Density of TiVO4 (I4_1md) as a function of strain along [100] under uniaxial stress

The strain along [100] under uniaxial stress at which the density of TiVO4 (I4_1md) reaches 4.515 g/cm³, within 0.004 g/cm³, is sought by calculations with PBEsol in VASP. The available settings are limited to -1, 0, +1 and +2 %.

A value of 4.488 g/cm³ results from the initial run at 0 %. Because stretching a crystal usually lowers its density, and the value so far is too low, the search was moved to −1 %. A value of 4.514 g/cm³ was found. This is within the tolerance, and the search ends after two runs.